Aim: to find the biaxial strain in the (001) plane at which the volume per atom of TiO2 (I4_1/amd) reaches 11.23 Å³, within 0.01 Å³. Method: Buckingham calculations in LAMMPS. Only the settings -3, -2, -1 and 0 % are available for the calculations.

First setting: -3 %. Result: 11.06 Å³. At this stage the result is too low, and stretching a crystal usually gives it more volume. Setting -2 % is therefore run next. It gives 11.14 Å³. Drawing a straight line through the two latest results puts the target near -0.9 %, so the next run is at -1 %. It gives 11.23 Å³. This is within the tolerance, and the search ends.